This section asks what strain along [0001] under uniaxial stress brings the volume per atom of Ti3V2Ge3 (P6_3/mcm) to 15.23 Å³. A tolerance of 0.02 Å³ applies, and the calculations use r2SCAN in VASP 6.6.1. The accessible settings are limited to -1.6, -0.8, 0, +0.8 and +1.6 %.

The first setting tried is 0 %. It gives 15.03 Å³.

So far the value is too low. The relevant fact is that stretching a crystal usually gives it more volume. Accordingly, +1.6 % is tried next. Its result is 15.23 Å³.

The target of 15.23 Å³ is thus met within the tolerance. The search ends after two runs.